Calculations with PBE+D3(BJ) in VASP serve to locate the pressure at which MgSnO2 (Pm) reaches a density of 4.87 g/cm³, within 0.03 g/cm³. Runs are possible at 0, 2.5, 5 and 7.5 GPa only, so the answer has to be one of these settings.

With the setting at 0 GPa, the first result is 4.59 g/cm³. It is known that pressure raises the density. With the current value too low, this points to 5 GPa, and the result there is 5.06 g/cm³. The last two runs, joined by a straight line, point to about 3.0 GPa. The run is made at 2.5 GPa, the nearest available setting, with a result of 4.86 g/cm³. That result lies close enough to 4.87 g/cm³, so no further run is needed.